### Determining the biaxial strain in the (0001) plane that yields a target maximum zone-centre phonon frequency without LO shift in AlIn3O6 (R3)

At which biaxial strain in the (0001) plane does the maximum zone-centre phonon frequency without LO shift of AlIn3O6 (R3) come to 658.9 cm⁻¹, within a tolerance of 2.0 cm⁻¹? Calculations with PBEsol, carried out in the unnamed code, are used to answer this. Runs were possible at -3.6, -2.4, -1.2 and 0 % only, and the discussion below is confined to these settings.

The search begins at 0 %, where the result is 627.1 cm⁻¹. An extreme setting was chosen for the first run, and the result falls short of the target. Consequently the search is confined to one side of the range. The next run, at -1.2 %, returns 642.2 cm⁻¹. A straight line through the last two results reaches the target at about -2.5 %. The nearest available setting is -2.4 %, which gives 657.5 cm⁻¹. This is sufficiently close to the target value of 658.9 cm⁻¹, and the search ends here.